### Matching the band gap of MnSe2O6 (P2_1/c) to a goal through the strain along [001] under uniaxial stress

The question here is at which strain along [001] under uniaxial stress the band gap of MnSe2O6 (P2_1/c) reaches 2.701 eV, within 0.006 eV. We answer it with r2SCANh calculations in VASP. Before these calculations, all structures were relaxed with r2SCAN. The available settings are limited to -1.5, 0, +1.5 and +3 %.

We start at +3 % and get 2.651 eV. The value from the first run, made at one end of the range of settings, is too low. The remaining candidates all lie on one side of it. Taking +1.5 % next, we get 2.698 eV. That is within the tolerance, so the search ends here.